At which pressure does the density of HgTe (P3_221) come to 8.343 g/cm³, within 0.030 g/cm³? I answered this with calculations using MACE-MPA-0 in MACE 0.3.16. Only 0, 0.5, 1 and 2 GPa can be used as settings.

Starting at 1 GPa, I obtain 8.507 g/cm³. The value so far is too high. Since pressure raises the density, I moved to 0 GPa, which gave 8.164 g/cm³. A linear estimate from the last two points gives about 0.52 GPa, so I chose the nearest available setting, 0.5 GPa. This yields 8.346 g/cm³. This is within the tolerance of the target, so I stopped the search here.

The table below lists all runs described above, in the order in which I carried them out.

```
pressure (GPa)	density (g/cm³)
1	8.507
0	8.164
0.5	8.346
```